Task: among 14 films that contain selenium, find one with an electron affinity of 2.913 eV, within 0.070 eV. Method: HSE06@PBE. Program: GPAW. One candidate per run. The crystal structures were relaxed beforehand with r2SCAN, a different method.

Earlier calculations give the band gap of each candidate. The table lists them.

| candidate | crystal structure | film | band gap (eV) |
|---|---|---|---|
| Mg4Se3S(11-20) | P-6m2 | 6.7 Å | 3.2 |
| Mg3HgSe2S2(11-20) | P3m1 | 4.1 Å | 3.5 |
| Sn3TeSe2(11-20) | P-3m1 | 8.7 Å | 1.1 |
| Na2Se(110) | antifluorite | 14.5 Å | 2.9 |
| Cd2HgSeS2(010) | Cm | 6.2 Å | 2.2 |
| MgCd5SeS5(10-10) | P31m | 12.4 Å | 2.7 |
| HfSe2(001) | P2_1/c | 9.9 Å | 1.8 |
| Na4SeS(101) | P4/mmm | 11.5 Å | 3.1 |
| Cd3TeSeS(100) | Imm2 | 8.7 Å | 1.9 |
| MgCd2Te2Se(010) | Cm | 6.7 Å | 2.6 |
| BeSe(110) | zinc blende | 3.7 Å | 4.5 |
| ZnSe(10-10) | P6_3mc | 10.4 Å | 2.4 |
| ZnPbSeS(10-10) | P6_3mc | 6.8 Å | 2.7 |
| CdPbSe2(10-10) | P6_3mc | 11.0 Å | 2.0 |

Earlier data on films that contain selenium: band gap and electron affinity mostly move in opposite directions. So a larger band gap points to a smaller electron affinity. This guides the selection.

1. Start with ZnSe(10-10). The run gives 3.824 eV.
2. The result is too high. Next is a crystal with a larger band gap: Mg4Se3S(11-20), with 3.2 eV. It gives 2.915 eV.

This crystal is the one sought. The search ends.